To see at which biaxial strain in the (0001) plane Zn5TeC2 (P-62m) attains a density of 6.055 g/cm³, within 0.020 g/cm³, we run a sequence of calculations with MACE-MPA-0+D3(BJ) in MACE. The calculations are limited to a fixed set of settings, namely -3, -2, -1 and 0 %, and no values in between are available.

Starting at 0 %, we find 5.941 g/cm³. The value so far is too low. Since stretching a crystal usually lowers its density, the next setting should lie on the side this indicates, and so we take −2 %, which gives 6.156 g/cm³. If we draw a straight line through the last two points, it meets the target near −1.1 %. We take −1 %, the closest setting we have, and obtain 6.048 g/cm³. That meets the tolerance, and we can stop after three runs.